This section finds, by PBE calculations in SIESTA, the thickness of a film with (110) faces at which the work function of LiAg (CsCl type) comes within 0.005 eV of 3.283 eV. Calculations are available only at 6.7, 9, 11.2 and 13.5 Å.

An initial calculation at 11.2 Å gives 3.259 eV.

Below target, direction unknown. A second run at 6.7 Å gives 3.364 eV.

Since the results at 6.7 Å and 11.2 Å bracket the target, 9 Å is tried next and gives 3.286 eV.

The deviation from the target 3.283 eV is within the tolerance, so the search stops here.